## Dependence of the longitudinal speed of sound of ScInN2 (P3m1) on the share of In replaced by Ga and choice of a working point

Target: a longitudinal speed of sound of 6.4 km/s for ScInN2 (P3m1), within 0.1 km/s, reached by adjusting the share of In replaced by Ga. Method: PBE, in the unnamed code. We can perform runs at 0, 33.3, 66.7 and 100 %, but at no other settings.

At 100 %, the starting point, the calculation gives 7.1 km/s. The value obtained at the extreme setting used first is too high. This leaves only the settings on one side to be examined, beginning with 33.3 %, for which the calculation gives 6.4 km/s. With this the target of 6.4 km/s is met within the tolerance, and the search is complete.